Question: which of 11 sheets that contain tantalum has a minimum direct gap of 0.800 eV, within 0.080 eV? We calculate the minimum direct gap with PBE+D3(BJ) in VASP, one candidate at a time.

From earlier calculations, the mean nearest-neighbour distance of each candidate is already known:

```
candidate           form  mean nearest-neighbour distance (Å)
Ta2PdBr3N3  single layer                                 2.14
TaInSe2S2   single layer                                 2.52
TaNbMo2O11      2 layers                                 1.81
Ta2GaBiSe8      2 layers                                 2.49
TaVO5       single layer                                 1.79
Ta2Se5      single layer                                 2.39
TaIrS4      single layer                                 2.39
TaReS4          3 layers                                 2.40
Ta2S5           2 layers                                 2.40
Ta2Mo2O11       2 layers                                 1.81
Ta2ZnS4     single layer                                 2.48
```

Earlier results on sheets that contain tantalum link the two properties. Where the mean nearest-neighbour distance is larger, the minimum direct gap is mostly smaller, and this guides which candidate to try.

1. Ta2S5 first. Its minimum direct gap is 0.177 eV.
2. Too low. So next a crystal with a smaller mean nearest-neighbour distance: Ta2PdBr3N3, whose mean nearest-neighbour distance is 2.14 Å. It gives 0.973 eV.
3. Since that is too high, we pick a crystal with a larger mean nearest-neighbour distance, namely Ta2Se5 at 2.39 Å. It gives 0.775 eV.

This is the crystal that was sought, with a value matching 0.800 eV.